# Tuning the mean nearest-neighbour distance of Ge2BiSb3Te8 (Pm) by adjusting the biaxial strain in the (001) plane

We set out to find which biaxial strain in the (001) plane gives Ge2BiSb3Te8 (Pm) a mean nearest-neighbour distance of 2.964 Å, within 0.002 Å, by calculating with rev-vdW-DF2 in Quantum ESPRESSO 7.5. The calculations can only be run at a fixed set of settings, however: -2.4, -1.6, -0.8 and 0 %.

The first run, at 0 %, gives 2.995 Å.

At this point the value is too high. It is well established that stretching a crystal usually moves its atoms apart, so -1.6 % is the sensible next step. It gives 2.975 Å.

A linear estimate from the last two runs points to roughly -2.48 %, so the next run is at -2.4 %, the nearest available, giving 2.965 Å.

That lies within the tolerance, and no further runs are needed.

The full sequence of calculations, as described above, is set out in the table below.

| strain (%) | mean nearest-neighbour distance (Å) |
|---|---|
| 0 | 2.995 |
| -1.6 | 2.975 |
| -2.4 | 2.965 |